The goal is to find which of 9 crystals that contain oxygen has a longitudinal speed of sound of 5.84 km/s, within 0.08 km/s. The longitudinal speed of sound is calculated with SevenNet-l3i5 in SevenNet 0.13.0, one candidate at a time.

For all candidates, the mean atomic mass is already available. The following table lists it.

```
candidate           mean atomic mass (u)
HfPbO2F2 (R3m)                        76
ScAl3O6 (R-3)                         22
KNaTaNbO6 (R3)                        43
LaYAl2O6 (P-3m1)                      38
ZrTeO4 (Cmmm)                         47
ScGaO3 (P6_3cm)                       33
IrWO5 (Amm2)                          65
Sr3HfTi2O9 (P-3m1)                    45
BaSrHf2O6 (Cmmm)                      68
```

The choice of candidate follows earlier results. For crystals that contain oxygen, the longitudinal speed of sound mostly falls as the mean atomic mass rises.

The first candidate is HfPbO2F2. Its longitudinal speed of sound comes out as 4.11 km/s. The last result is below the target. So I looked for a lower mean atomic mass. ZrTeO4 has a mean atomic mass of 47 u and gives 6.56 km/s. The last result is above the target. So I looked for a higher mean atomic mass. IrWO5 has a mean atomic mass of 65 u and gives 5.88 km/s. The target of 5.84 km/s is met within the tolerance. The search over crystals took three runs.